Which of the crystals that contain fluorine has the band gap we want

Here's the question. We have 11 crystals that contain fluorine. Which one has a band gap of 4.72 eV, within 0.20 eV? We calculate the band gap with WC in Elk, one candidate at a time. Structures first, then these numbers. The structures were relaxed with PBEsol.

The table lists the mean atomic mass for each candidate. We have those numbers already.

| candidate | structure | mean atomic mass (u) |
|---|---|---|
| Li3OF | Pm-3m | 11.2 |
| CdF2 | fluorite | 50.1 |
| Dy2CF2 | P-3m1 | 75.0 |
| KNa3F4 | Pm-3m | 23.0 |
| Na2ClF | P4/mmm | 25.1 |
| TaO2F | P4/mmm | 58.0 |
| KVF3 | cubic perovskite | 29.4 |
| NaF | rock salt | 21.0 |
| Na4Cl3F | Pm-3m | 27.2 |
| Hg3NF3 | Pm-3m | 96.1 |
| Sc2CF2 | P-3m1 | 28.0 |

Earlier results on crystals that contain fluorine tell us something. Mean atomic masses and band gaps mostly move in opposite directions there. A higher mean atomic mass points to a smaller band gap. That guides the search.

Start with Sc2CF2. It comes out at 0.92 eV. Too low. So next we want a lower mean atomic mass. That's Li3OF, at 11.2 u. It gives 4.82 eV. Good. This is the crystal we wanted.